We looked for a crystal among 13 crystals that contain tin whose minimum direct gap is 0.650 eV, within 0.100 eV, calculating one candidate at a time using HSE06 in the unnamed plane-wave code. The candidates are listed below together with their mean atomic mass, which was already available.

```
candidate,structure,mean atomic mass (u)
SnPb6Se7,R-3m,136.76
Zn2SiSnP4,I-4,50.18
BaSnO3,cubic perovskite,60.81
SnPb6S7,R-3m,113.31
SnPb3Se4,C2/m,132.02
ZnCu2SnSe3S,Cm,72.52
SiSnPb2O8,Immm,57.43
CdSnO3,R-3,55.82
Cd2SnO4,Pbam,58.22
Ba2SnO4,I4/mmm,65.34
SiGeSn2O8,I-4m2,38.84
Ba3Ti2SnO9,P-3m1,51.36
Be2GeSnAs4,I-4,63.63
```

Earlier data on crystals that contain tin point the way here. Those with a higher mean atomic mass mostly show a smaller minimum direct gap.

First in line is Cd2SnO4. Its minimum direct gap is 2.113 eV.

Since the value is too high, the next candidate should have a higher mean atomic mass. That is ZnCu2SnSe3S, at 72.52 u, and it yields 0.804 eV.

Too high, so we looked for a higher mean atomic mass. The choice is SnPb6S7, whose mean atomic mass is 113.31 u, and the result is 0.653 eV.

That settles it. This crystal is the one looked for, after three runs in total.